A search for a target band gap of Ca2Ti2MnO8 (C2/m) by adjusting the biaxial strain in the (001) plane

For Ca2Ti2MnO8 (C2/m), the biaxial strain in the (001) plane is varied until the band gap reaches 1.861 eV within 0.005 eV, with each run calculated by PBEsol in the unnamed plane-wave code. At settings other than -1, 0, +1 and +2 %, no runs could be done.

At 0 %, the first calculation gives 1.829 eV.
The value is too low. Since a single run does not show the direction, a second run follows at +2 %, giving 1.767 eV.
The last two runs give a linear estimate of about -1.0 %. The nearest setting to this is -1 %, where the result is 1.862 eV.
The difference from the target is within the tolerance, and the search was complete after three runs.

The runs described so far are summarised below in the order in which they were made.

| strain (%) | band gap (eV) |
|---|---|
| 0 | 1.829 |
| 2 | 1.767 |
| -1 | 1.862 |